Our target is a density of 8.74 g/cm³ for NbMoN2 (Pmm2), within 0.02 g/cm³. We vary the biaxial strain in the (001) plane and calculate each setting with PET-OMat-S in UPET. We treat the settings as a discrete list: -3.6, -2.4, -1.2 and 0 %. A run at any value outside this list is not possible.

The first run, at 0 %, gives 8.48 g/cm³.

The last value is too low, and stretching a crystal usually lowers its density. So we step to -2.4 %, where the calculation returns 8.75 g/cm³. The result matches 8.74 g/cm³ within the tolerance, which ends the search.